The task is to find the uniaxial strain along z that brings the volume per atom of BeS (zinc blende) to 13.94 Å³, within 0.03 Å³. Each run is an LDA calculation in the unnamed code. Runs are available only at -3, -2.5, -1.5, -1, -0.5, 0, +0.5, +1, +2, +2.5 and +3 %.

The starting point is 0 %. There the value is 13.79 Å³.
So far the value is too low. We know that stretching a crystal usually gives it more volume. The search therefore moves to +1 %. The result is 13.93 Å³.
This meets the target within the tolerance. The search took two runs.